At what share of Ge replaced by C does the volume per atom of SiGe2Sn (R3m) come to 15.7 Å³, within 0.6 Å³? This is answered by calculations with PET-OMAD-S, carried out in UPET. Within this data set, results can only be looked up at 0, 25, 50, 75 and 100 %.

The search starts at 25 %, where the result is 21.3 Å³.

Since the value is too high and the direction is not yet known, a second run is made at 0 %. The result is 24.7 Å³.

The last two runs define a straight line that meets the target at about 66 %. The nearest setting available is 75 %, where the calculation gives 15.5 Å³.

That lies close enough to the target of 15.7 Å³, so no further runs are needed.